Identifying a crystal with a specified electron affinity among films that contain aluminium

Calculations with r2SCAN in GPAW were used to find which of 11 films that contain aluminium has an electron affinity of 2.61 eV, within 0.10 eV. We calculated one candidate at a time. For each candidate, the band gap has been calculated previously. The values are collected below.

| candidate | crystal structure | film | band gap (eV) |
|---|---|---|---|
| MgAl2C2(10-11) | P-3m1 | 5.2 Å | 1.6 |
| Al2CO(11-20) | P-6m2 | 6.9 Å | 2.7 |
| Al2InP3(100) | Imm2 | 5.9 Å | 0.9 |
| InAlN2(100) | Pna2_1 | 8.6 Å | 1.3 |
| AlGaS3(010) | Cc | 12.8 Å | 2.5 |
| Al4GaSb5(010) | Imm2 | 10.9 Å | 0.8 |
| Al2PN(11-20) | P3m1 | 8.6 Å | 1.6 |
| YAlO3(11-20) | R-3c | 5.3 Å | 4.6 |
| AlSb(110) | zinc blende | 6.6 Å | 0.3 |
| SrAlSnH(11-20) | P3m1 | 6.7 Å | 0.2 |
| AlGa4Sb5(100) | Imm2 | 6.6 Å | 0.3 |

For films that contain aluminium, earlier results indicate that the electron affinity is mostly smaller where the band gap is larger. The choice of candidates follows this trend.

1. We started with YAlO3(11-20), which gave 1.94 eV.
2. Since the value was below the target, we chose a crystal with a smaller band gap. The choice was Al2CO(11-20), at 2.7 eV, which gave 2.64 eV.

It is therefore the crystal that was looked for. The search required two runs.